We want to find the biaxial strain in the (001) plane at which ZrHf3O8 (I-42m) attains a density of 9.22 g/cm³, to within 0.03 g/cm³. This is done with a series of calculations using r2SCAN in the unnamed code. For this question we are restricted to runs at -2, -1, 0, +1 and +2 %.

The search opens with a run at 0 %, and the result is 9.37 g/cm³.

The result up to this point is too high. It is known that stretching a crystal usually lowers its density, so the setting has to be shifted accordingly, and with +2 % the calculation gives 9.08 g/cm³.

From the last two points, a straight line hits the target at about +1.0 %. Running at +1 %, as close as the settings allow, yields 9.22 g/cm³.

This meets the target of 9.22 g/cm³ within the tolerance, and so the search is finished.

The table below lists all of the runs described above, in the order in which they were made.

```
strain (%)	density (g/cm³)
0	9.37
2	9.08
1	9.22
```